### Searching sheets that contain tellurium for a given interlayer binding energy

The workflow calculates the interlayer binding energy of 8 sheets that contain tellurium, one at a time. It stops when a result lies within 0.01 J/m² of 0.55 J/m². The calculations use PBE+D3(BJ) in GPAW 26.7.0. Earlier calculations provide the starting data. The table lists the layer spacing for each candidate.

```
candidate                           form  layer spacing (Å)
InSbTeSe2  parallel, Te over a deeper Se             9.5070
InTe       turned 180°, Te over a hollow             8.5938
ZrTeSe           turned 180°, Se over Se             6.5111
VTe2       parallel, Te over a deeper Te             6.4878
GaTlTeSe   turned 180°, Te over a hollow             8.1794
ZnSnTe2          turned 180°, Te over Te             8.9848
GaTe       turned 180°, Te over a hollow             8.2311
MoTeSe              parallel, Te over Mo             6.6271
```

Earlier results cover sheets that contain tellurium. They show that a larger layer spacing mostly comes with a lower interlayer binding energy. The workflow uses this to pick candidates.

The search begins with GaTe, which gives an interlayer binding energy of 0.31 J/m². The target is higher than this result. The next choice is VTe2, whose layer spacing is smaller, at 6.4878 Å. It gives 0.59 J/m². From the two latest results, a linear estimate puts the target at a layer spacing of 6.7368 Å. The next candidate is MoTeSe, whose layer spacing is 6.6271 Å. The calculation gives 0.55 J/m². With 0.55 J/m², MoTeSe meets the target. In total, three runs were made.